This search asks which of 11 crystals that contain aluminium reaches a bulk modulus of 189.54 GPa, within 5.00 GPa. The bulk modulus is computed for a single candidate at each step, with PBEsol in VASP 6.6.1.

Earlier calculations give the formation energy of each candidate, listed below.

```
candidate            formation energy (eV/atom)
LuAl2 (cubic Laves)                      -0.496
Al3GaSb2As2 (Pmm2)                       -0.222
Al3In2P5 (R3m)                           -0.402
CdAl2O4 (Imma)                           -2.354
Al3GaSbAs3 (Pmm2)                        -0.296
YScAlInO6 (R3)                           -2.989
AlGaB2P4 (P-42m)                         -0.224
AlIn2AsN2 (Imm2)                         -0.276
AlP (rock salt)                          -0.367
Al3Cu2Ir (Cmmm)                          -0.473
AlBN2 (P3m1)                             -1.071
```

Earlier results for crystals that contain aluminium show that those with a higher formation energy mostly have a lower bulk modulus. We use this to guide the choice.

We start with Al3In2P5, whose bulk modulus comes out as 77.76 GPa.

With the result below the target, the next choice is CdAl2O4, which has a lower formation energy of -2.354 eV/atom. Its result is 190.10 GPa.

That meets the target of 189.54 GPa, and this crystal is the one we were after.